For ZnS (wurtzite), the question was at which biaxial strain in the (0001) plane its maximum zone-centre phonon frequency without LO shift would equal 318.77 cm⁻¹, to within 0.70 cm⁻¹. Runs with PBE in VASP 6.6.1 were made to answer it. Only the settings -2.4, -1.2, 0, +1.2 and +2.4 % were available for the runs.

At 0 %, the first run gave 321.73 cm⁻¹.

The value was too high. Since one run alone did not show which way to go, a second run followed at +1.2 %, giving 318.50 cm⁻¹. The result lay within the tolerance of the target, so the search for 318.77 cm⁻¹ was complete after two runs.